Which of 9 crystals of space group Amm2 has a density of states near the Fermi level of 0.860 states/eV per atom, within 0.020 states/eV per atom? We calculate the density of states near the Fermi level with LDA in CP2K 2026.2, one candidate at a time. Before these calculations, the structures had been relaxed with PBE. The table below gives the known mean atomic mass of each candidate.

| candidate | mean atomic mass (u) |
|---|---|
| TiAl4Cu | 36.56 |
| Ga2CoAg | 76.56 |
| La2CdSi | 104.58 |
| CoAgC2 | 47.71 |
| Ca2AgSi | 54.03 |
| CoAgB2 | 47.11 |
| TiMoSi4 | 42.69 |
| Cr2PI | 65.47 |
| Zr2CoAg | 87.31 |

Among crystals of space group Amm2, a higher mean atomic mass mostly goes with a higher density of states near the Fermi level, according to earlier results. That helps us pick the next candidate.

We begin with CoAgB2 and get 0.445 states/eV per atom. This is too low, so we go to a crystal with a higher mean atomic mass. That is Zr2CoAg, with 87.31 u. Its result is 0.860 states/eV per atom. It meets the target within the tolerance. We have found our crystal.